From a set of 10 crystals of three elements, a crystal with a reflectance at 589 nm of 6.42 % (tolerance 0.70 %) is sought. The calculations are carried out with TASK in VASP 6.6.1, for one candidate at a time. All structures used here were previously relaxed with HSE06.

Earlier calculations provide the minimum direct gap for every candidate, as given in the following table.

<table>
<tr><th>candidate</th><th>structure</th><th>minimum direct gap (eV)</th></tr>
<tr><td>Mg5CdO6</td><td>P-6m2</td><td>3.2</td></tr>
<tr><td>Mg5ZnO6</td><td>P-6m2</td><td>4.7</td></tr>
<tr><td>CuBSe2</td><td>I-42d</td><td>2.1</td></tr>
<tr><td>MgSiO3</td><td>R-3</td><td>9.0</td></tr>
<tr><td>PbTiO3</td><td>P4mm</td><td>4.0</td></tr>
<tr><td>Mg3BN3</td><td>P4/mmm</td><td>1.7</td></tr>
<tr><td>Mg5HgO6</td><td>P-6m2</td><td>0.7</td></tr>
<tr><td>MgSiO3</td><td>Cmcm</td><td>7.6</td></tr>
<tr><td>MgSiAs2</td><td>I-42d</td><td>2.1</td></tr>
<tr><td>SiC2N4</td><td>Pn-3m</td><td>5.6</td></tr>
</table>

In earlier results for crystals of three elements, those with a larger minimum direct gap have, for the most part, a lower reflectance at 589 nm. The selection of candidates takes this into account.

Calculated first, Mg3BN3 gives a reflectance at 589 nm of 12.24 %. That is too high, so the next candidate has a larger minimum direct gap: PbTiO3, at 4.0 eV. It gives 15.62 %. The result for PbTiO3 runs against the expected trend, moving away from the target. The minimum direct gap therefore offers only partial guidance, and the search continues. With the value too high, MgSiO3 (Cmcm) is chosen next for its larger minimum direct gap of 7.6 eV. The calculation returns 6.11 %. This is close enough to the target of 6.42 %, and the search concludes with this crystal after three runs.